## Which share of Te replaced by S gives WTe2 (single layer) the wanted mean nearest-neighbour distance

Using PET-OMat-S in UPET, I searched for the share of Te replaced by S at which WTe2 (single layer) has a mean nearest-neighbour distance of 2.4575 Å, to within 0.0100 Å. The available runs cover 0, 33.3, 66.7, 83.3 and 100 % and nothing in between.

At 33.3 % the result is 2.5626 Å. Since the result is too high and one point gives no direction, I add a run at 0 %. It gives 2.7409 Å. From a straight line through the last two runs I expect the target near 53 %, so I go to 66.7 %, the closest available. The result is 2.4920 Å. By a linear estimate from the last two runs, the target lies near 76 %. I run the closest available setting, 83.3 %, and get 2.4548 Å. That is close enough, so no further runs were needed.

The table below gives every run, in the order in which I ran them.

| share replaced (%) | mean nearest-neighbour distance (Å) |
|---|---|
| 33.3 | 2.5626 |
| 0 | 2.7409 |
| 66.7 | 2.4920 |
| 83.3 | 2.4548 |